# Tuning the mean nearest-neighbour distance of Zr3Hf2S10 (single layer) by biaxial strain in its plane

This brief looks for the biaxial strain in its plane at which Zr3Hf2S10 (single layer) has a mean nearest-neighbour distance of 2.5727 Å, to within 0.0020 Å. The calculations use PBE and are run with the unnamed code. For reference, the available settings are -2.4, -1.2, 0, +1.2 and +2.4 %, and no others.

At +2.4 %, the first calculation yields 2.5812 Å. It is known that stretching a crystal usually moves its atoms apart. With the current value too high, the next setting to try is 0 %, which yields 2.5625 Å. The last two points define a straight line that meets the target at about +1.3 %. At +1.2 %, the closest available setting, the value is 2.5718 Å. This falls within the tolerance, so the search is complete.